**Finding the biaxial strain in the (0001) plane that gives TaWSe2S2 (P3m1) the wanted density**

What we want is the biaxial strain in the (0001) plane at which TaWSe2S2 (P3m1) has a density of 8.237 g/cm³, give or take 0.030 g/cm³. To find it, we run PBE+D3(BJ) calculations in VASP. Before guessing, remember that the setting can only be -1.2, 0, +1.2 and +2.4 %, because those are the runs we are able to do.

The first run, at 0 %, gives 8.416 g/cm³. With the value too high, and given that stretching a crystal usually lowers its density, the next setting to try is +2.4 %. It gives 8.078 g/cm³. Put a straight line through the last two results and it crosses the target around +1.3 %. The closest setting on offer is +1.2 %, which gives 8.242 g/cm³. That is within the tolerance, so we stop.